### Screening crystals that contain platinum for a target maximum zone-centre phonon frequency without LO shift

One of 13 crystals that contain platinum is wanted with a maximum zone-centre phonon frequency without LO shift of 332 cm⁻¹, within 10 cm⁻¹. Candidates are calculated one at a time with MACE-MPA-0, using MACE 0.3.16.

The mean atomic mass of all candidates is already available and is shown below.

```json
[
  {"candidate": "Li4AlAgPt2", "structure": "R-3m", "mean atomic mass (u)": 69},
  {"candidate": "NiPtRuSi6", "structure": "P3m1", "mean atomic mass (u)": 58},
  {"candidate": "FeNi2Pt", "structure": "Cmmm", "mean atomic mass (u)": 92},
  {"candidate": "Fe2Ni3Pt2", "structure": "I4/mmm", "mean atomic mass (u)": 97},
  {"candidate": "Fe2CoPt", "structure": "Cmmm", "mean atomic mass (u)": 91},
  {"candidate": "FeCo2Pt2", "structure": "I4/mmm", "mean atomic mass (u)": 113},
  {"candidate": "Hf2Pt3Ir3B2", "structure": "P4mm", "mean atomic mass (u)": 154},
  {"candidate": "FeNi2Pt", "structure": "Imma", "mean atomic mass (u)": 92},
  {"candidate": "Pt2Si3", "structure": "P6_3/mmc", "mean atomic mass (u)": 95},
  {"candidate": "MnCoPt6", "structure": "Pmm2", "mean atomic mass (u)": 161},
  {"candidate": "Fe2Co3Pt3", "structure": "Fmmm", "mean atomic mass (u)": 109},
  {"candidate": "In2Pt", "structure": "antifluorite", "mean atomic mass (u)": 142},
  {"candidate": "Co4PdPt2Ru", "structure": "P2/m", "mean atomic mass (u)": 104}
]
```

In earlier calculations on crystals that contain platinum, a higher mean atomic mass has mostly been accompanied by a lower maximum zone-centre phonon frequency without LO shift, which gives the search a sensible direction.

1. The calculation begins with In2Pt and returns 130 cm⁻¹.
2. The result falls short, which calls for a crystal with a lower mean atomic mass. The choice falls on Pt2Si3, at 95 u, and the calculation gives 326 cm⁻¹.

The result sits close enough to the target to settle the matter, and the search ends with this crystal after two runs.